### Setting the pressure for a given Fermi velocity of AlRu (CsCl type)

It is to be determined at which pressure a Fermi velocity of 5.671 ×10⁵ m/s ± 0.020 ×10⁵ m/s is obtained for AlRu (CsCl type). PBE calculations are run in CP2K 2026.2 for this. No settings other than 0, 3, 6 and 12 GPa are accessible for the runs.

A first run at 0 GPa gives 5.481 ×10⁵ m/s.

Too low a value was returned by the first run, made at an extreme setting. This left settings on a single side, of which 6 GPa was taken next. It gave 5.663 ×10⁵ m/s.

The result lies close enough to the target, and no further runs are needed. In total, two runs were made.